The aim is to find, among 11 crystals that contain vanadium, one whose formation energy comes to -1.30 eV/atom, within 0.08 eV/atom. I ran PBEsol in Quantum ESPRESSO 7.5 for one candidate at a time.

From earlier calculations I already have the mean nearest-neighbour distance of every candidate. They are listed here:

| candidate | structure | mean nearest-neighbour distance (Å) |
|---|---|---|
| Ta5VN6 | P-6 | 2.062 |
| VAl | Cmmm | 2.627 |
| TaVN2 | Imm2 | 2.120 |
| VP | NiAs type | 2.369 |
| V2NiSi6 | Immm | 2.382 |
| V6SiGe | P-6m2 | 2.547 |
| Li3VO4 | Pmn2_1 | 1.803 |
| VMnSi2 | P2_1 | 2.311 |
| V3Al3As8 | P-6 | 2.398 |
| V2Mo2Si5Ge3 | Amm2 | 2.577 |
| VMnB2O6 | R-3 | 1.511 |

Earlier results show that, among crystals that contain vanadium, a larger mean nearest-neighbour distance mostly goes with a higher formation energy. This guided which candidate I tried next. I started with VMnB2O6, whose formation energy came out as -2.23 eV/atom. Too low. I picked Li3VO4 next, with a larger mean nearest-neighbour distance of 1.803 Å, and obtained -2.42 eV/atom. With Li3VO4 the value moved away from the target, which the rule of thumb did not predict. The mean nearest-neighbour distance is not the whole story, and I continued. To bring the value up, I turned to a crystal with a larger mean nearest-neighbour distance. That was VMnSi2, at 2.311 Å, which gave -0.51 eV/atom. A linear estimate from the last two results points to a mean nearest-neighbour distance of about 2.101 Å. Among those left, TaVN2 with 2.120 Å comes closest, and its result was -1.36 eV/atom. Since this result is within the tolerance, I stopped here. This is the crystal the search was for.